The aim is to find the share of In replaced by Al that brings the transverse speed of sound of In8Sb3As2P3 (Pm) to 2.509 km/s, within a tolerance of 0.050 km/s. The calculations are carried out with PET-OMAD-S in UPET. The accessible settings are limited to 12.5, 62.5, 87.5 and 100 %, and the answer is therefore confined to these values.

The initial run at 12.5 % returned 2.157 km/s. Since the first run already sat at the end of the range and fell short of the target, the only settings left to test are on the opposite side. Setting 62.5 % was taken next and gave 2.532 km/s. The result agrees with the target of 2.509 km/s within the tolerance, so no further runs are needed. The search took two runs. Interpolating between the runs, exactly 2.509 km/s would be reached at about 59.4 %.